We search for the biaxial strain in the (001) plane at which the density of B2SbAs (P-4m2) reaches 5.48 g/cm³ within 0.02 g/cm³, computing each run with WC in SIESTA. The setup permits runs at -2, -1, 0, +1 and +2 %. No intermediate or further settings enter the calculation.

We start at 0 % and obtain 5.64 g/cm³.

So far the value is too high. We know that stretching a crystal usually lowers its density. The next run therefore uses +2 % and returns 5.48 g/cm³.

This lies within the tolerance, and the search ends after two runs.